PBEsol calculations in the unnamed plane-wave code are used to find the biaxial strain in the plane normal to [001] at which the volume per atom of AlBiO3 (R3c) equals 10.34 Å³ to within 0.02 Å³. Runs are available at -4.53, -4.14, 0 and +4.12 % and at no other settings.

We begin at 0 % and obtain 11.01 Å³. The value obtained so far is too high. Since stretching a crystal usually gives it more volume, the next run uses -4.14 %, which gives 10.33 Å³. With this result inside the tolerance, we stop after two runs. By interpolation between the runs, exactly 10.34 Å³ would fall at roughly -4.079 %.